Crystals that contain carbon: selection by shear modulus

Target: shear modulus of 104.8 GPa, tolerance 4.0 GPa, among 11 crystals that contain carbon. Shear modulus is computed per candidate, using PET-MAD-S 1.6 in UPET 0.3.1. Earlier calculations supply formation energy for all candidates, listed below.

| candidate | structure | formation energy (eV/atom) |
|---|---|---|
| Zr2NbCN2 | Immm | -1.482 |
| TaNbWC3 | I4mm | -0.400 |
| V4C | Pm-3m | -0.162 |
| Si2Ge3C5 | Cm | 0.284 |
| Hf3Ti2NbC6 | C2/m | -1.034 |
| TiSiC2 | P-4m2 | -0.208 |
| Si5Ge2SnC4 | P3m1 | 0.319 |
| Nb4CN2 | I4/mmm | -0.990 |
| TiVW2C2 | Pm | -0.449 |
| Ta2VC3 | Immm | -0.682 |
| Si7GeSn3C3 | Cm | 0.508 |

For crystals that contain carbon, a higher formation energy has mostly gone with a lower shear modulus in earlier results. That trend steers the selection.

TiSiC2 is run first and gives 81.9 GPa.

Result too low. Next candidate TiVW2C2, formation energy -0.449 eV/atom, lower than before. Result 104.2 GPa.

This crystal meets the target within tolerance. The search stops here.